## Finding the biaxial strain in its plane that gives IrO2 (single layer) the wanted maximum zone-centre phonon frequency without LO shift

For IrO2 (single layer), we want the biaxial strain in its plane at which its maximum zone-centre phonon frequency without LO shift equals 557.5 cm⁻¹ within 1.0 cm⁻¹. Runs with PBEsol in VASP 6.6.1 settle this. Calculations were possible only at 0, +0.5, +1 and +2 %.

Our first run is at +0.5 %, and it comes out at 564.2 cm⁻¹. That is too high, and one run does not tell us which way to go, so a second run follows at +2 %. It gives 544.8 cm⁻¹. A linear estimate from the last two runs puts the target near +1.02 %, so we run at +1 %, the closest setting available, and get 557.9 cm⁻¹. The result at +1 %, 557.9 cm⁻¹, is close enough to 557.5 cm⁻¹, and the search ends after three runs.